This section describes a search among 8 crystals that contain selenium for a band gap of 0.41 eV (tolerance 0.06 eV). Candidates were calculated sequentially with LDA+U in GPAW 26.7.0. Prior to these calculations, the geometries were optimised with r2SCAN. The mean atomic mass of each candidate is already known and is listed below.

```
candidate,structure,mean atomic mass (u)
CuBiSeO,P4/nmm,91.87
Fe2Se3O9,P6_3/m,35.19
AlGaCu2Se2O2,C2,51.72
MnSeO4,Cmcm,32.98
AlGaCu2Se2S2,C2,55.73
Mn2SeSO8,Amm2,29.07
NbVMo2Se8,P2/m,80.63
Sr2NiSeO6,I4/m,40.89
```

Earlier results for crystals that contain selenium show that those with a higher mean atomic mass mostly have a smaller band gap, and this trend was used to guide the choice of candidates.

For Fe2Se3O9, taken first, the result is 1.62 eV. As the result exceeds the target, we turned to AlGaCu2Se2S2, whose mean atomic mass is higher (55.73 u). The calculated value is 1.18 eV. A straight line through the last two results puts the target at a mean atomic mass of about 91.67 u. Of the remaining candidates, CuBiSeO comes closest (91.87 u), and it gives 0.38 eV. This crystal is therefore the one sought, and the search ends here.